At which strain along [110] under uniaxial stress does the uniaxial stress of TiNbN2 (P4/mmm) reach 5.9 GPa, within 0.6 GPa? PBE calculations in GPAW are used to find out. Runs are available only at -1, -0.5, +0.5 and +1 %.

At -1 %, the starting point, the result is -6.5 GPa.
The last result is too low. Given that more stretching needs more tensile stress, the search continues with +0.5 %. The result there is 3.0 GPa.
A straight line through the last two runs reaches the target at about +0.96 %. The nearest available setting, +1 %, gives 5.8 GPa.
This is within the tolerance, and the search ends.